### Mean nearest-neighbour distance of AlGa2In3Sb6 (Cm) as a function of biaxial strain in the (001) plane

At which biaxial strain in the (001) plane does the mean nearest-neighbour distance of AlGa2In3Sb6 (Cm) reach 2.6984 Å, within 0.0020 Å? Calculations with MACE-MPA-0+D3(BJ) in MACE answer this. The available settings are limited to -1.5, -0.75, 0, +0.75 and +1.5 %.

The search starts at 0 %, which gives 2.7069 Å.

It is known that stretching a crystal usually moves its atoms apart. The value so far being too high, -1.5 % was chosen next and gave 2.6899 Å.

A straight line through the last two runs reaches the target at about -0.75 %. The nearest available setting, -0.75 %, gives 2.6985 Å.

The value is close enough to the target, so no further run is needed. The search took three runs.